The aim here is to find the share of Se replaced by S at which Ga2CuPSe2 (I-4m2) has a volume per atom of 21.579 Å³, within 0.100 Å³, using HSE06 calculations in the unnamed plane-wave code. Only the settings 0, 25, 50, 75 and 100 % are available for runs in this workflow.

We start at 25 %, which gives 21.000 Å³.

This is too low, and one run does not show which way to go, so a second run is made at 0 %. It gives 21.548 Å³. With this value inside the tolerance, the workflow finishes.